Goal: a band gap of 4.42 eV, within 0.07 eV, among 10 crystals that contain hafnium. Candidates are run singly with HSE06+D3(BJ) in VASP. Before the calculations, each structure was relaxed with r2SCAN+D3(BJ).

Candidates and their mean atomic mass, known beforehand:

```
candidate   structure  mean atomic mass (u)
HfS2            Fd-3m                 80.87
HfSn2Se2S4       C2/m                 78.01
HfMo2O8          C2/m                 45.31
HfTiTe4          P2/m                122.79
Zr2HfS6         P-31m                 61.48
Hf2NbTe6        P-31c                135.05
ZrHfTi2Te8       P2/m                115.52
HfTe2            R-3m                144.56
Hf3TiSe8        P-3m1                101.26
Hf2NbTe6        P-31m                135.05
```

Earlier results for crystals that contain hafnium show that those with a higher mean atomic mass mostly have a smaller band gap. This guides the choice of the next candidate.

First run: Hf2NbTe6 (P-31c), giving 0.00 eV. HfMo2O8 follows, chosen for its lower mean atomic mass of 45.31 u. Result: 4.45 eV. The target is met within the tolerance, and this crystal ends the search.